Sought here is the biaxial strain in the (11-20) plane that gives RbYS2 (R-3m) a density of 3.479 g/cm³ within 0.010 g/cm³. The values come from PBE in VASP 6.6.1. Runs are possible only at -2, -1, 0, +1 and +2 %.

With −1 % as the starting point, the value is 3.631 g/cm³. The value so far is too high. Since stretching a crystal usually lowers its density, the next run moves to +1 %, which gives 3.527 g/cm³. By a linear estimate, the target lies at about +1.9 %. Running at the nearest setting, +2 %, yields 3.475 g/cm³. The target of 3.479 g/cm³ is met within the tolerance, and the search is complete after three runs.